Using VASP with r2SCAN+D3(BJ), we search for the pressure at which InBN2 (R3) reaches a mean nearest-neighbour distance of 1.625 Å, within 0.001 Å. Calculations are available only at the following settings: 0, 2.5, 5 and 10 GPa.

The first run, at 0 GPa, gives 1.629 Å. The value so far is too high. Since pressure usually brings the atoms closer together, the next setting should lie on the side this indicates, so we try 5 GPa. It gives 1.621 Å. A linear estimate from the last two runs puts the target at about 2.5 GPa. The nearest setting we can use is 2.5 GPa, and it gives 1.625 Å. The result lies within the tolerance, so no further runs are needed.